The goal is a minimum direct gap of 0.62 eV for GaAlAs2 (P-4m2), with a tolerance of 0.02 eV, and the setting we vary is the biaxial strain in the (001) plane. Each run is a PBE calculation in Quantum ESPRESSO 7.5. The set of possible runs is limited to -2, -1, 0, +1 and +2 %.

So first we try -2 %. That gives 0.93 eV. So the opening run was at the edge of the range, and it gave too high a value. There is no room to go further out, which means every remaining candidate is on one side. We take 0 % next and get 0.85 eV. We moved in the right direction but fell short, so the next run is further on, at +1 %, giving 0.75 eV. A straight line through the last two results hits the target at roughly +2.3 %. The nearest setting to that is +2 %, which gives 0.61 eV. At +2 %, with 0.61 eV, we're within the tolerance, and we can stop after four runs.

For reference, here is every run in the order it was made.

<table>
<tr><th>strain (%)</th><th>minimum direct gap (eV)</th></tr>
<tr><td>-2</td><td>0.93</td></tr>
<tr><td>0</td><td>0.85</td></tr>
<tr><td>1</td><td>0.75</td></tr>
<tr><td>2</td><td>0.61</td></tr>
</table>